Runs with MEAM in LAMMPS are used to find the pressure at which Co2Cu (I4/mcm) reaches a change in volume per atom of -1.8 %. A deviation of up to 0.2 % is accepted. Calculations are available only at 3, 6, 9 and 12 GPa.

The first run is at 6 GPa. It gives -3.4 %.

The result is too low. A single run cannot show the direction. The next run is at 3 GPa, and it gives -1.8 %.

This is within the tolerance. The search ends here.